There are 10 crystals of four elements. We need one with a band gap of 1.555 eV within 0.100 eV. Each candidate is run separately with r2SCAN0 in the unnamed plane-wave code. The input structures had already been relaxed using r2SCAN. Candidates and their known mean atomic mass:

\begin{tabular}{lr}
\hline
candidate & mean atomic mass (u) \\
\hline
AlInBP3 (Cm) & 40.92 \\
RbMg2AsSe (I-4m2) & 57.59 \\
AlGa2InO6 (Cm) & 37.72 \\
In5SbAsP3 (R3m) & 86.37 \\
Ga5AsP3N (Imm2) & 53.05 \\
Pb4Te2SeS (P4/mmm) & 149.38 \\
AlInCdO4 (R3m) & 45.46 \\
CdAg2SiTe4 (I-42m) & 108.33 \\
RbZn2AsSe (I-4m2) & 74.02 \\
Ga5SbAsP3 (R3m) & 63.82 \\
\hline
\end{tabular}

The choice follows a trend seen in earlier results. For crystals of four elements, those with a higher mean atomic mass mostly have a smaller band gap.

First candidate: RbMg2AsSe. Its band gap is 2.165 eV. Above target. Next candidate: RbZn2AsSe, whose mean atomic mass is higher at 74.02 u. Result: 1.329 eV. A straight line through the last two results puts the target at a mean atomic mass of about 69.58 u. Of those left, Ga5SbAsP3 comes nearest (63.82 u). It gives 1.409 eV. Summary after three runs: the wanted crystal should have a mean atomic mass from 57.59 u to 63.82 u. This estimate comes from the results and the search rule. No remaining candidate fits the interval. The best result was 1.409 eV, for Ga5SbAsP3.